This section determines the biaxial strain in the (11-20) plane at which GaIn4As3P2 (R3m) attains a density of 4.92 g/cm³, within 0.01 g/cm³, using MACE-MPA-0 calculations carried out in MACE. Calculations are available at -0.5, 0, +0.5 and +1 % and at no other settings.

Starting at 0 % gives a value of 4.95 g/cm³. So far the result is too high. It is known that stretching a crystal usually lowers its density, and this points the search toward +1 %. The value there is 4.89 g/cm³. Fitting a straight line to the last two runs gives an estimate of about +0.50 % for the target. With +0.5 % as the nearest available setting, the result is 4.92 g/cm³. With this result inside the tolerance, the search stops here, having taken three runs.